We look for a Young's modulus of 63.83 GPa, within 1.00 GPa, among 10 crystals that contain sulfur. Each candidate is calculated in turn with Stillinger-Weber in LAMMPS.

Earlier calculations give the following values of mean nearest-neighbour distance for the candidates.

| candidate | structure | mean nearest-neighbour distance (Å) |
|---|---|---|
| Cd6Te3Se2S | Pm | 2.64 |
| Zn4Cd4Te5S3 | P3m1 | 2.55 |
| ZnCd2HgSe2S2 | Pm | 2.49 |
| Zn3Hg3Se2S4 | P1 | 2.42 |
| Cd6TeSeS4 | P3m1 | 2.55 |
| Zn10TeSe3S6 | P1 | 2.39 |
| Zn8TeSe3S4 | Pm | 2.40 |
| Cd6Te4SeS | P3 | 2.66 |
| Cd6Te4SeS | Cm | 2.67 |
| Zn3Se2S | I-4m2 | 2.41 |

In previous results for crystals that contain sulfur, the Young's modulus is mostly lower when the mean nearest-neighbour distance is larger. That trend guides which candidate to try.

We start with Zn3Se2S. Its Young's modulus comes out as 84.91 GPa. That is above the target, so the next candidate has a larger mean nearest-neighbour distance: Cd6Te3Se2S, at 2.64 Å. It gives 64.02 GPa. So this crystal meets the target 63.83 GPa, and no further candidates need to be checked.